In this exercise, the strain along [100] under uniaxial stress is varied until the mean nearest-neighbour distance of AgMo3 (P2/m) lies within 0.0010 Å of 2.5921 Å. The mean nearest-neighbour distance is calculated with LDA in VASP 6.6.1. For this exercise, the available settings are limited to -1.5, 0, +1.5 and +3 %.

The search begins at 0 %, which gives 2.6014 Å.

So far the result is too high, and it is known that stretching a crystal usually moves its atoms apart. The search therefore continues with -1.5 % and obtains 2.5926 Å. That is close enough to 2.5921 Å to lie within the tolerance, so the search stops after two runs.